Search over biaxial strain in the (0001) plane for a target density of SiGe (P-3m1)

The aim was to find the biaxial strain in the (0001) plane at which the density of SiGe (P-3m1) reached 3.45 g/cm³, within 0.01 g/cm³. Each run was a GFN1-xTB calculation in tblite. The settings open to the runs were limited to 0, +1.5, +3 and +4.5 %.

The first calculation was done at 0 % and gave 3.61 g/cm³. At this point the result was too high. It is known that stretching a crystal usually lowers its density, so the search moved to +1.5 %. This gave 3.53 g/cm³. A straight line through the last two runs reached the target at about +3.0 %. The nearest available setting was +3 %, which gave 3.45 g/cm³. This met the target within the tolerance. In all, three runs were made.